Among 13 crystals that contain nitrogen, we look for a band gap of 1.66 eV. Anything within 0.07 eV will do. The band gap comes from WC calculations in FLEUR, done for one candidate after another. A note on structures. These were relaxed with r2SCAN before the calculations here. Below is the known mean atomic mass of each candidate.

\begin{tabular}{lrr}
\hline
candidate & structure & mean atomic mass (u) \\
\hline
GaAlN2 & P3m1 & 31.2 \\
YGaN2 & R-3m & 46.7 \\
Hf7CN6 & R-3m & 96.1 \\
SrZn2N2 & P-3m1 & 49.3 \\
YScAlN3 & Amm2 & 33.8 \\
HfTiRu2N2 & Pm & 76.1 \\
Nb2VCN2 & Amm2 & 46.1 \\
Sc3GaN4 & C2/c & 32.6 \\
Sc2GaIn2N5 & R3m & 45.9 \\
Ba3NaN & P6\_3/mmc & 89.8 \\
TiWN & Cm & 81.9 \\
Zr3TiN4 & I4/mmm & 47.2 \\
GaN & zinc blende & 41.9 \\
\hline
\end{tabular}

Here a rule from crystals that contain nitrogen helps. As the mean atomic mass goes up, the band gap mostly goes down in these crystals. We choose accordingly.

We begin with TiWN. Its calculated band gap is 0.00 eV. Since the value is too low, a crystal with a lower mean atomic mass is chosen next. This is GaN, with 41.9 u, and it gives 1.66 eV. So this is the crystal that matches the target of 1.66 eV. The search ends.